For HfN (rock salt), the share of N replaced by C required for a volume per atom of 11.91 Å³ within 0.04 Å³ is located by successive PBE runs in Quantum ESPRESSO 7.5. Calculations are available only at the following settings: 0, 25, 50, 75 and 100 %.

The first run, at 0 %, gives 11.73 Å³.

With the first result, obtained at the end of the range, lying below the target, the remaining candidates all lie on one side. 25 % follows and yields 11.93 Å³. This meets the target of 11.91 Å³ within tolerance, and the search stops.